In this example we wanted to know at which biaxial strain in the (0001) plane the mean nearest-neighbour distance of MgHgSe2 (R3m) reached 2.608 Å, within 0.001 Å. We answered this with vdW-DF-C09 calculations in SIESTA. We restricted ourselves to -1.6, -0.8, 0, +0.8 and +1.6 %, because no calculations could be carried out at any other setting.

At -0.8 %, the first calculation gave 2.603 Å.

At this point the value was too low. We knew that stretching a crystal usually moves its atoms apart, so we chose 0 % as the next setting, on the side that this pointed to. It gave 2.608 Å. That was close enough, and the search ended here.